Adjusting biaxial strain in the (001) plane to reach a chosen in-plane stress in ZrTiCrN3 (Imm2)

This search looks for the biaxial strain in the (001) plane at which ZrTiCrN3 (Imm2) reaches an in-plane stress of -4.7 GPa, within 0.9 GPa. I ran the calculations with PBE in Quantum ESPRESSO 7.5. The available settings are limited to -2, -1, +1 and +2 %, and I have no runs at any other value.

The first run, at +1 %, gave 4.6 GPa.

The last value was too high. Because more stretching needs more tensile stress, I chose -2 % for the next run, and it gave -10.1 GPa.

The linear estimate from the two latest runs is -0.9 %. Taking the nearest setting, -1 %, I obtained -4.9 GPa.

The result lies within the tolerance of the target, so no further runs are needed.